### Screening lead-doped crystals by substitution energy

We look for a crystal among 13 lead-doped crystals with a substitution energy of 3.170 eV. A deviation of up to 0.200 eV is accepted. Each candidate is calculated separately with MACE at the MACE-MPA-0 level. For each candidate, the distance to the site's neighbours is known from earlier calculations. The table lists these values.

```
candidate   crystal structure                                                              defect  mean distance to neighbours (Å)
PtIrMo6                  Pm-3                                          Pb-doped, cell of 32 atoms                           2.8728
Ca4GeN4                P2_1/c                                          Pb-doped, cell of 36 atoms                           2.1917
AlGa3In4N8               P3m1                                          Pb-doped, cell of 48 atoms                           2.2291
AlGaInAs3                  Pm                                          Pb-doped, cell of 24 atoms                           2.7487
ZnGeAs2                 I-42d                                          Pb-doped, cell of 40 atoms                           2.7018
SrYCuSe3                 Cmcm                                          Pb-doped, cell of 36 atoms                           2.8948
Mg5Al3                   Amm2                                          Pb-doped, cell of 64 atoms                           3.1647
Ti2ReB2                P4/mbm                                          Pb-doped, cell of 30 atoms                           2.7165
GaCd2CuSe4              I-42m                                          Pb-doped, cell of 32 atoms                           2.8536
Al4Bi2O9                 Pbam                                          Pb-doped, cell of 30 atoms                           2.3477
TaNbC2                  P-6m2                                          Pb-doped, cell of 36 atoms                           2.3020
Au4SnBi                    R3                                          Pb-doped, cell of 24 atoms                           3.3906
LiAlO2                   R-3m  Pb-doped, +1% biaxial strain in the (0001) plane, cell of 52 atoms                           2.1547
```

In earlier results for lead-doped crystals, candidates whose distance to the site's neighbours is larger mostly have a substitution energy that is lower. We rely on this when choosing.

Candidate 1 is Pb-doped SrYCuSe3. It gives 2.271 eV.

Below target. The next choice is Pb-doped AlGaInAs3, with a smaller distance to the site's neighbours of 2.7487 Å. Its result is 1.487 eV.

The result for Pb-doped AlGaInAs3 does not follow the trend. The distance to the site's neighbours is not the only thing that counts. Since the value is too low, we look for a smaller distance to the site's neighbours. Pb-doped Al4Bi2O9 has 2.3477 Å. It gives 1.042 eV.

Pb-doped Al4Bi2O9 went the wrong way. The distance to the site's neighbours alone does not decide the outcome. Since the value is too low, we look for a smaller distance to the site's neighbours. Pb-doped Ca4GeN4 has 2.1917 Å. It gives 3.221 eV.

The result is close enough to the target. So this crystal is the one we wanted.